For ZrHf4N5 (I4/m), the biaxial strain in the (001) plane is sought at which the volume per atom comes to 11.149 Å³, with a tolerance of 0.030 Å³. Each run uses PET-OMAD-S as implemented in UPET 0.3.1. The available runs are restricted to the settings -1.6, -0.8, 0, +0.8 and +1.6 %.

Starting at 0 %, the calculation returns 11.449 Å³. As the current value is too high and stretching a crystal usually gives it more volume, the search moves to −0.8 %. The result there is 11.300 Å³. From the last two runs, a linear estimate puts the target at approximately −1.61 %. The next run is therefore at −1.6 %, the nearest setting available, and gives 11.148 Å³. This meets the target within the tolerance, and the search is concluded.